## Matching a wanted longitudinal speed of sound with one of the crystals of space group Fm-3m

Suppose we need a longitudinal speed of sound of 4.292 km/s, within 0.050 km/s, and have 8 crystals of space group Fm-3m to choose from. Using GFN1-xTB in tblite, we calculate the longitudinal speed of sound of one candidate after another.

We start from the mean nearest-neighbour distance values of the candidates, which come from earlier calculations:

```
candidate  mean nearest-neighbour distance (Å)
Rh7W                                     2.732
AlPd7                                    2.793
Rh7Sn                                    2.702
Ir7Sb                                    2.715
Pt7Sn                                    2.866
TiIr7                                    2.765
Ir7W                                     2.784
TiRh7                                    2.716
```

In earlier results for crystals of space group Fm-3m, the longitudinal speed of sound mostly falls as the mean nearest-neighbour distance rises, so a larger mean nearest-neighbour distance points to a lower longitudinal speed of sound. This guides our choice.

1. Candidate one is Rh7W, and its longitudinal speed of sound is 5.183 km/s.
2. The result is above the target, so we move to a larger mean nearest-neighbour distance. The crystal AlPd7, at 2.793 Å, gives 4.027 km/s.
3. From the last two results, a linear estimate gives a mean nearest-neighbour distance of about 2.779 Å. We take Ir7W, the nearest remaining crystal at 2.784 Å, and get 4.340 km/s.

That is close enough to the target of 4.292 km/s, so this crystal is the answer.